Which of 11 films that contain tin has a band gap of 0.53 eV, within 0.06 eV? The band gap is calculated with PBE in VASP, one candidate at a time.

Known mean nearest-neighbour distances of the candidates, from earlier calculations:

| candidate | crystal structure | film | mean nearest-neighbour distance (Å) |
|---|---|---|---|
| Ge2SnTe2Se(11-20) | P3m1 | 6.3 Å | 2.6769 |
| AuPdSn2(010) | – | 8 Å, Au at the surface | 2.7416 |
| InAuSn(110) | – | 9 Å, In at the surface | 2.8583 |
| CdSnP2(11-20) | R3m | 4.2 Å | 2.4755 |
| AgSn(111) | – | 10 Å, Sn at the surface | 2.9336 |
| GeSn2Te2Se(11-20) | P3m1 | 4.3 Å | 2.7911 |
| Zn2SnO4(010) | Pbam | 4.9 Å | 1.9480 |
| Pd3Sn(111) | Cu3Au type | 9.3 Å | 2.8179 |
| SnTe(110) | rock salt | 9.0 Å | 2.9971 |
| Sn4P3(10-11) | R-3m | 6.9 Å | 2.6690 |
| CaMg2Sn2S5(100) | I4/mmm | 8.0 Å | 2.5907 |

Among films that contain tin, a larger mean nearest-neighbour distance has mostly gone with a smaller band gap in earlier results, and the choice follows this.

1. CaMg2Sn2S5(100) comes first and yields 1.44 eV.
2. Too high. Next is SnTe(110), whose mean nearest-neighbour distance is larger (2.9971 Å). Result: 0.57 eV.

This crystal is therefore the answer, found after two runs.